### Search among crystals of space group P4/mmm for a given formation energy

Goal: find which of 10 crystals of space group P4/mmm has a formation energy of -2.2870 eV/atom, within 0.1000 eV/atom. The formation energy is calculated for one candidate at a time with PBEsol in SIESTA 5.4.2.

Each candidate and its mean nearest-neighbour distance, computed earlier:

| candidate | mean nearest-neighbour distance (Å) |
|---|---|
| ZnCdSn2O4 | 2.39 |
| SiGePb6O2 | 2.69 |
| RbCoF3 | 2.21 |
| ZnSnS2 | 2.88 |
| Al2CoRh | 2.50 |
| CaTiSO2 | 2.19 |
| AlCuAg2 | 2.75 |
| ZnPt6Sn | 2.75 |
| ScTaPb2O6 | 2.14 |
| Ba2HfTiO6 | 2.17 |

Guide for the choice: in earlier results for crystals of space group P4/mmm, mean nearest-neighbour distance and formation energy mostly rise together, a larger mean nearest-neighbour distance with a higher formation energy.

The first candidate is CaTiSO2. Its formation energy comes out as -2.6318 eV/atom. To raise the result, the next crystal has a larger mean nearest-neighbour distance: RbCoF3, at 2.21 Å. Its calculation gives -2.2894 eV/atom. That matches the target of -2.2870 eV/atom within the tolerance. Search done after two runs.